## Screening crystals of space group I-4 for a given bulk modulus

The question is which of 9 crystals of space group I-4 has a bulk modulus within 0.80 GPa of 86.41 GPa. WC calculations in SIESTA are done for one candidate at a time. From earlier calculations, the volume per atom of each candidate is known. The values are given in the following table.

```
candidate   volume per atom (Å³)
AlGaAg2Te4                  30.1
MgHgSn2As4                  28.5
GaInHgTe4                   32.8
ZnCdSn2Sb4                  33.4
Li2LuYF8                    11.8
MgHgPb2As4                  30.1
MgCdSi2As4                  24.0
GaInAg2Te4                  32.1
InTlAg2S4                   24.8
```

For crystals of space group I-4, earlier results indicate that the bulk modulus is mostly lower when the volume per atom is larger. This rule guided the next choice.

For the first candidate, InTlAg2S4, the result is 62.30 GPa.

The value is under the target. Next is Li2LuYF8, whose volume per atom is smaller, at 11.8 Å³. The result is 86.50 GPa.

The result matches the target of 86.41 GPa, so this is the crystal sought. The search took two runs.